So, for Zn3CdSeS3 (Cm), we're looking for the biaxial strain in the (001) plane where the mean nearest-neighbour distance comes out at 2.3910 Å, within 0.0009 Å. Each run is a Stillinger-Weber calculation in LAMMPS 22 Jul 2025. The runs available to us cover -0.8, 0, +0.8 and +1.6 %, and nothing in between.

Starting with 0 %, the result is 2.3782 Å. Here is the reasoning. The value is too low, and stretching a crystal usually moves its atoms apart. Following that, we pick +1.6 % and get 2.3904 Å. Here the result is inside the tolerance, and the search is done after two runs.